## Setting the Fermi velocity of Ag (hcp) through the choice of biaxial strain in the (0001) plane

We look for the biaxial strain in the (0001) plane that brings the Fermi velocity of Ag (hcp) to 13.207 ×10⁵ m/s, to within 0.009 ×10⁵ m/s, with PBE calculations run in CP2K. Only -1.5, -0.75, 0, +0.75 and +1.5 % are available as settings for the runs.

At 0 %, the first result is 13.300 ×10⁵ m/s.

The result is above the target, and the direction to move is not yet known. A run at +1.5 % gives 13.209 ×10⁵ m/s.

That meets the target 13.207 ×10⁵ m/s within the tolerance. Search complete after two runs.